# A search over crystals that contain niobium for a target maximum zone-centre phonon frequency without LO shift

Among 15 crystals that contain niobium, which one has a maximum zone-centre phonon frequency without LO shift close to 413.4 cm⁻¹? We accept anything within 20.0 cm⁻¹. Each run is an LDA calculation in SIESTA 5.4.2. First, the known values. Earlier calculations give each candidate's volume per atom, as listed here.

| candidate | structure | volume per atom (Å³) |
|---|---|---|
| NbNiSi | half-Heusler | 14.497 |
| NbMnAlCo | F-43m | 12.427 |
| NbMo | CsCl type | 16.058 |
| TiNbRu2 | Heusler | 14.607 |
| NbPBr | P-6m2 | 19.001 |
| ZrNbO4 | P2_1 | 10.972 |
| TiNb2Si6 | C222 | 13.975 |
| NbCu3S4 | P-43m | 19.369 |
| TaNbN2 | Pmm2 | 10.465 |
| LiNbO3 | R3c | 10.239 |
| NbAl3 | I4/mmm | 15.269 |
| NbSe2 | CdI2 type | 20.640 |
| NbSbS4 | P-6m2 | 19.497 |
| KNbO3 | cubic perovskite | 12.434 |
| TaNbC | P-3m1 | 13.444 |

For crystals that contain niobium, a larger volume per atom mostly goes with a lower maximum zone-centre phonon frequency without LO shift. That is what earlier results show. So it guides which candidate we pick. We start with TiNbRu2. The result is 225.4 cm⁻¹. That is too low. So we want a crystal whose volume per atom is smaller. We take TaNbN2, with a volume per atom of 10.465 Å³. It gives 604.7 cm⁻¹. Use the last two results for a linear estimate. It gives a volume per atom near 12.554 Å³. The best match left is KNbO3, at 12.434 Å³, which gives 522.0 cm⁻¹. The value is above the target. Next comes a crystal with a larger volume per atom: NbNiSi, at 14.497 Å³. Its result is 317.9 cm⁻¹. A linear estimate from the last two points says the volume per atom should be about 13.532 Å³. The closest remaining candidate is TaNbC, with 13.444 Å³. Its result is 661.0 cm⁻¹. Draw a straight line through the last two results. It puts the target at a volume per atom of about 14.204 Å³. Of the crystals left, TiNb2Si6 comes nearest, at 13.975 Å³. It gives 415.1 cm⁻¹. This is close enough to 413.4 cm⁻¹. So this crystal is the one we wanted.